Choosing the pressure that gives BP (wurtzite) a wanted change in volume per atom

We look for the pressure at which BP (wurtzite) has a change in volume per atom of −4.75 %. A deviation of up to 0.20 % is accepted. The calculations use PET-MAD-S 1.6 in UPET. The available settings are limited to 2.5, 5, 7.5 and 10 GPa.

A first calculation at 2.5 GPa yields −1.44 %. With the starting setting at the edge of what is available and its result above the target, the search can only proceed in one direction. It moves to 5 GPa, where the calculation returns −2.77 %. The last step helped but did not go far enough. The next run, at 10 GPa, goes further. It gives −5.20 %. Since the target lies between the results at 5 GPa and 10 GPa, the search moves to 7.5 GPa. This gives −4.02 %. The settings 7.5 GPa and 10 GPa are neighbours. The target of −4.75 % lies between their results. Neither result is within the tolerance. The closer one comes from 10 GPa, with −5.20 %. A straight line between the two results reaches the target at about 9.0 GPa.

The table below lists all runs described above, in the order in which they were made.

| pressure (GPa) | change in volume (%) |
|---|---|
| 2.5 | −1.44 |
| 5 | −2.77 |
| 10 | −5.20 |
| 7.5 | −4.02 |